Among 13 films that contain gallium, which one has a surface energy equal to 1.251 J/m², to within 0.060 J/m²? We answer this by calculating the surface energy of candidates in turn, using MACE-MPA-0+D3(BJ) in MACE.

The table below gives the mean nearest-neighbour distance of each candidate, taken from earlier calculations.

```
candidate,crystal structure,film,mean nearest-neighbour distance (Å)
Al2GaN3(010),Imm2,18.7 Å,1.88
GaAs(110),zinc blende,14.2 Å,2.45
Ga3In2As5(010),Cm,4.1 Å,2.47
LuGaO3(11-20),R3c,5.4 Å,1.96
Al4GaSb5(11-20),R3m,6.5 Å,2.64
Sr2TaGaO6(100),I4/m,5.5 Å,2.00
ScGaO3(100),C2/m,19.0 Å,1.90
Al2Ga2SiO8(001),C2/m,22.5 Å,1.81
Ga3SbAs2(010),Cc,3.6 Å,2.49
Ga5As2P3(100),I-4m2,7.9 Å,2.36
LiGaS2(100),Pmn2_1,13.3 Å,2.24
GaSb(10-10),wurtzite,7.6 Å,2.62
Li3AlGa2O6(010),C2/m,8.6 Å,1.95
```

We are guided by earlier results for films that contain gallium: within this group, a larger mean nearest-neighbour distance mostly goes with a lower surface energy.

We begin with LuGaO3(11-20), and its surface energy is found to be 1.448 J/m².

The result is above the target. The next candidate should have a larger mean nearest-neighbour distance, and Sr2TaGaO6(100), at 2.00 Å, gives 1.220 J/m².

This is the crystal we were looking for, so the search ends here.